Screening crystals of space group Fmmm for a given net spin moment per atom

We have 9 crystals of space group Fmmm and want one with a net spin moment per atom of 1.183 μB, give or take 0.060 μB. The net spin moment per atom is calculated with PBEsol, using VASP 6.6.1, for one crystal at a time.

The table below lists the volume per atom of each candidate, taken from earlier calculations.

| candidate | volume per atom (Å³) |
|---|---|
| Cr2Pd3Pt3 | 14.20 |
| Co3Rh2 | 12.12 |
| MnHg2Ge2 | 19.23 |
| MnHg2Sn2 | 22.31 |
| MnHg2Pb2 | 25.31 |
| Fe3Ni2 | 10.82 |
| MnFe2 | 10.70 |
| MnAlIn | 17.73 |
| Mn2Co | 10.57 |

Among crystals of space group Fmmm, a larger volume per atom has mostly gone with a smaller net spin moment per atom in earlier results. This tells us where to look first.

1. We begin with MnAlIn, which gives 0.482 μB.
2. The result is below the target, so the next candidate should have a smaller volume per atom. We take Fe3Ni2, whose volume per atom is 10.82 Å³, and get 1.661 μB.
3. Drawing a straight line through the two latest results, we expect the target at a volume per atom of about 13.62 Å³. We take Cr2Pd3Pt3, at 14.20 Å³, and obtain 0.639 μB.
4. From the last two results, a straight line suggests a volume per atom of roughly 12.40 Å³. Among the candidates still open, Co3Rh2 is closest with 12.12 Å³. It gives 1.193 μB.

This result agrees with 1.183 μB within the tolerance, and the search ends with this crystal after four runs.